# Finding the pressure that gives Si2CO6 (C222) a chosen mean nearest-neighbour distance

At which pressure does Si2CO6 (C222) reach a mean nearest-neighbour distance of 1.477 Å, within 0.001 Å? We determine this by PBEsol calculations with VASP 6.6.1. Each run must use one of the settings 0, 2.5, 5 and 7.5 GPa. Other settings are not available.

Run 1 is made at 5 GPa. Result: 1.473 Å. Known from physics: pressure usually brings the atoms closer together. With the current value too low, the search moves to 0 GPa and obtains 1.482 Å. A straight line through the last two runs reaches the target at about 2.8 GPa. The nearest available setting is 2.5 GPa, which gives 1.477 Å. The result is within the tolerance, which completes the search. In total we made three runs.